The aim was to find the pressure that brings the isotopically pure lattice thermal conductivity at 300 K of ZnBeS2 (P-4m2) to 33.2 W/(m K), within 0.4 W/(m K). I calculated it with PBEsol in VASP 6.6.1. Only the settings 0, 1.5, 3 and 6 GPa are open to calculation here.

A first calculation at 1.5 GPa gives 35.6 W/(m K).

Too high, but from one run alone I could not tell which way to move. A second run at 6 GPa gives 40.1 W/(m K).

The linear estimate from the last two runs is about -0.9 GPa. I used 0 GPa, the nearest setting available, and it gives 33.0 W/(m K).

I accepted this value, since it lies within the tolerance, and made no further runs.